Using PBEsol in Quantum ESPRESSO 7.5, candidates from 13 crystals that contain strontium are calculated one after another to find an electronic permittivity of 5.094, within 0.080. From earlier calculations, the band gaps of the candidates are as follows.

```
candidate                   band gap (eV)
SrC2S2N2 (C2/c)                       3.7
SrSiO3 (cubic perovskite)             3.0
SrCa2S3 (P-3m1)                       2.2
Sr2TaGaO6 (I4/m)                      4.2
CsSrBr3 (cubic perovskite)            4.2
Sr2PbO4 (Pbam)                        1.5
Sr4Se3S (Pm-3m)                       2.1
SrBrF (P4/nmm)                        5.0
SrHfO3 (Imma)                         4.0
Ba2SrCl6 (P-62m)                      4.2
SrCaNF (R3m)                          1.8
SrMg2AsP (P3m1)                       1.3
Sr2TiSnO6 (I4/m)                      3.1
```

Guiding the choice is a trend seen in earlier results for crystals that contain strontium, where a larger band gap mostly goes with a lower electronic permittivity. A first calculation, for Ba2SrCl6, yields an electronic permittivity of 3.429. Since the result is below the target, the next candidate has a smaller band gap. The choice is SrSiO3 (3.0 eV), which gives 3.969. This is too low, so a crystal with a smaller band gap is next: Sr4Se3S, with 2.1 eV. It gives 5.266. Linear estimation from the last two results suggests a band gap of about 2.2 eV. With 2.2 eV, SrCa2S3 is the nearest candidate left. It yields 5.100. Thus the crystal being looked for is found after four runs.